## Searching crystals of space group Amm2 for a chosen density

The target is a density of 2.309 g/cm³, with a tolerance of 0.400 g/cm³. There are 10 crystals of space group Amm2 to choose from. We calculate them one at a time, with PBEsol in Quantum ESPRESSO 7.5.

The mean atomic mass does not need to be calculated. The table below gives it for every candidate.

| candidate | mean atomic mass (u) |
|---|---|
| GePb4C3 | 117.2 |
| SrCa3Zn2As4 | 63.8 |
| TaNbW2Mo2 | 138.9 |
| Mg3Al5 | 26.0 |
| Co5PtSi3 | 63.8 |
| Na4Au2CS | 66.2 |
| Au2GeCO | 98.9 |
| Mn3Ga2Fe3 | 59.0 |
| Hf2Ga3Au3 | 144.6 |
| TaNbB2 | 73.9 |

Earlier work on crystals of space group Amm2 gives us a hint. If the mean atomic mass is higher, the density is mostly higher as well. We follow this hint when choosing. The first candidate is Mn3Ga2Fe3. Its density comes out as 8.587 g/cm³. The target is lower than this. We move to a crystal with a lower mean atomic mass. That is Mg3Al5, at 26.0 u. The result is 2.373 g/cm³. This is the crystal we were looking for. The search stops here.